Which of 8 single layers has an ionisation energy of 6.04 eV, within 0.08 eV? I calculate the ionisation energy with HSE03 in the unnamed code, one candidate at a time. The crystal structures used here had been relaxed beforehand with PBEsol.

I list below the known band gap of the candidates, as obtained in earlier calculations.

\begin{tabular}{lr}
\hline
candidate & band gap (eV) \\
\hline
MgCdBr4 & 4.527 \\
WSeS & 2.071 \\
TiS2 & 0.400 \\
MgMnBr4 & 4.102 \\
MgZnBr4 & 4.697 \\
MoSeS & 1.946 \\
MgHgBr4 & 3.032 \\
HfSeS & 1.435 \\
\hline
\end{tabular}

The choice follows what earlier results show for single layers, namely that the ionisation energy tends to rise with the band gap.

The search begins with MgZnBr4. Its ionisation energy is 7.82 eV.

That is too high, so I take a crystal with a smaller band gap next: HfSeS, whose band gap is 1.435 eV. It gives 7.08 eV.

Too high, so I move to a smaller band gap and pick TiS2 (0.400 eV). The result is 6.00 eV.

This is the crystal I was looking for, so the search ends here.